## Which biaxial strain in the (100) plane gives Zr2TaNbSi4 (P2/m) the wanted volume per atom

To find the biaxial strain in the (100) plane at which the volume per atom of Zr2TaNbSi4 (P2/m) is 18.42 Å³, within 0.03 Å³, I ran a series of calculations with r2SCAN in VASP 6.6.1. The settings open to us are -2, -1, 0, +1 and +2 %, and no other values can be run.

I started at 0 % and got 18.21 Å³. Since the value was too low and stretching a crystal usually gives it more volume, the sensible next step was +2 %. It gave 18.43 Å³. Since this lies within the tolerance, the search was complete after two runs. An interpolation between the runs puts exactly 18.42 Å³ at around +1.91 %.